The question is at which pressure the lattice parameter a of Zn4GaCdOs2 (R-3m) equals 4.300 Å, to within 0.007 Å. It is answered by PET-OMAD-S calculations carried out in UPET 0.3.1. Runs are available only at the following settings: 0, 4, 8 and 16 GPa.

First run: setting 16 GPa, result 4.202 Å.

As pressure usually shortens the lattice parameters, a value that is too low indicates on which side to continue. The next run uses 8 GPa and yields 4.255 Å.

Assuming a linear dependence between the last two runs gives 1.2 GPa. The closest setting available, 0 GPa, yields 4.322 Å.

From a linear estimate the target lies at about 2.6 GPa. At 4 GPa, the nearest available setting, the value is 4.286 Å.

0 GPa and 4 GPa are neighbouring settings, and the target of 4.300 Å lies between their results. Neither result is within the tolerance. The closer one is obtained with 4 GPa: 4.286 Å. Linear interpolation between the two results reaches the target at about 2.4 GPa.